Which of 10 crystals of three elements has a volume per atom of 12.33 Å³, within 0.60 Å³? The volume per atom is calculated with PET-OMat-S+D3(BJ) in UPET 0.3.1, one candidate at a time. The table below gives the known mean atomic mass of each candidate.

```
candidate  structure  mean atomic mass (u)
GaInN2         P-4m2                    53
Ti3VO8            Cm                    27
Cd2TeS          P3m1                    96
HfTi3O8         C2/m                    38
Zn2SeS        Pmc2_1                    60
GaIn3S4           Cm                    68
YAlSe3      P6_3/mmc                    71
TaInCl8           P2                    58
ZrZnN2          P3m1                    46
Ga2BiAs        P-4m2                   106
```

In earlier results for crystals of three elements, the volume per atom is mostly larger when the mean atomic mass is higher. This relation is used to select the next candidate.

First, GaIn3S4 is calculated. Its volume per atom is 25.04 Å³. The result is too high. The next candidate, Ti3VO8, has a lower mean atomic mass (27 u) and gives 12.00 Å³. This crystal therefore meets the criterion, and the search stops after two runs.